**Screening crystals that contain nitrogen for a desired effective hole mass**

Which of 12 crystals that contain nitrogen has an effective hole mass of 0.416 mₑ, within 0.070 mₑ? The effective hole mass is calculated with PBE in SIESTA 5.4.2, one candidate at a time.

The table below lists the minimum direct gap for each candidate, taken from earlier calculations.

\begin{tabular}{lr}
\hline
candidate & minimum direct gap (eV) \\
\hline
Li16Sb2N8O (R-3) & 2.554 \\
ScAl3N4 (Cm) & 3.706 \\
ScB3N4 (Cm) & 1.056 \\
Mg4Hf2SiSnN8 (P1) & 2.593 \\
TiMoN2O2 (C2/m) & 1.519 \\
La4S3N2 (Pnnm) & 1.684 \\
SiGe4SnN8 (R3m) & 1.264 \\
Cd2SiGeN4 (Pc) & 1.549 \\
Al2GaIn2N5 (C2) & 1.406 \\
La2Y2N3F3 (Pm) & 2.455 \\
Al5InN6 (P3m1) & 1.521 \\
YScInN3 (I4mm) & 0.660 \\
\hline
\end{tabular}

The choice is guided by earlier results for crystals that contain nitrogen: in these, a larger minimum direct gap mostly accompanies a larger effective hole mass.

The search begins with Al5InN6. Its effective hole mass is calculated as 0.760 mₑ. As the value is above the target, ScB3N4 is tried next, having a smaller minimum direct gap (1.056 eV). It yields 1.725 mₑ. With ScB3N4, the value moved the wrong way, despite the guide. The minimum direct gap does not account for everything, and further candidates are calculated. Since the result is too high, YScInN3 is chosen next for its smaller minimum direct gap of 0.660 eV. The result is 0.362 mₑ. This crystal is the one sought, and the search ends here.